Which of 15 crystals that contain indium has a bulk modulus of 163.76 GPa, within 6.00 GPa? To find out, I calculated the bulk modulus with PET-MAD-S 1.6+D3(BJ) in UPET for one candidate after another. Here are the candidates with their mean nearest-neighbour distance, as found in earlier calculations:

```
candidate	mean nearest-neighbour distance (Å)
YInN2 (R3m)	2.1888
Ga2In2Sb3P (C2)	2.5293
Y2ScInN4 (I-4m2)	2.3059
AlIn2As2P (Cm)	2.4521
In4SbAs2P (Cm)	2.6068
AlGaIn2As2P2 (Fmm2)	2.4437
Y3In5N8 (Cmm2)	2.3226
YSc5InN7 (Cm)	2.2282
Ga3InS4 (P3m1)	2.3810
GaInSe2 (P-3m1)	2.5568
Sc2In2As3F3 (C2)	2.3048
InN (wurtzite)	2.1528
Ga3In3WO12 (R3)	1.9390
InP (R-3m)	2.3774
InBAsN (P-6m2)	1.9982
```

The choice of candidates follows earlier results for crystals that contain indium: there, those whose mean nearest-neighbour distance is larger mostly have a bulk modulus that is lower.

I calculated InN first. The result was 142.78 GPa.

The value lies below the target, so I went on to InBAsN, whose mean nearest-neighbour distance is smaller (1.9982 Å). It gave 68.48 GPa.

InBAsN did not follow the rule of thumb: its result moved away from the target. So the mean nearest-neighbour distance is only part of the picture, and the search continued. To bring the value up, I turned to a crystal with a smaller mean nearest-neighbour distance. That was Ga3In3WO12, at 1.9390 Å, which gave 166.77 GPa.

That matches the target of 163.76 GPa within the tolerance, which makes this crystal the one sought. The search took three runs.